## A numerical search through crystals that contain antimony for a wanted effective electron mass

Which of 11 crystals that contain antimony has an effective electron mass of 0.32 mₑ, within 0.04 mₑ? I calculate the effective electron mass candidate by candidate with PBE in CP2K. All structures used here had first been relaxed with r2SCAN. For each candidate the band gap is available from earlier calculations and is listed here.

```
candidate     structure  band gap (eV)
Y2Mg3Sb4          P-43m          1.044
KSbO3               R-3          2.948
Al2GaSb3           Imm2          0.780
FeSbO3              R3m          0.998
NaSbO3              R-3          2.926
Al6SbAs3P2           Cm          0.886
Al3Sb2As             Cm          0.760
GaB5Sb2As4           Cm          0.381
GaAlSb2              Cm          0.587
AlGaSb4N6            Cm          0.991
Al3Ga3Sb4As2         Cm          0.427
```

Guide for the search: among crystals that contain antimony, earlier results show that a larger band gap mostly comes with a larger effective electron mass.

The first candidate is Al2GaSb3, which gives 0.15 mₑ. Since the result falls short of the target, I choose FeSbO3, with a larger band gap of 0.998 eV. It yields 2.84 mₑ. With the result above the target, I go to a smaller band gap and calculate Al6SbAs3P2 (0.886 eV). It gives 0.33 mₑ. This crystal is the one I was looking for, so the search ends here.